For Y2Sc2AlN5 (R3m), the goal is a density of 5.059 g/cm³ within 0.008 g/cm³, and the biaxial strain in the (0001) plane that gives it is sought through PBEsol calculations in VASP 6.6.1. Only the settings 0, +0.75, +1.5 and +2.25 % were available for the runs.

Starting at 0 %, the calculation gives 5.114 g/cm³. So far the result is too high, and because stretching a crystal usually lowers its density, the search moves to +0.75 %. There the calculation gives 5.057 g/cm³. That result lies close enough to 5.059 g/cm³, so no further run is needed.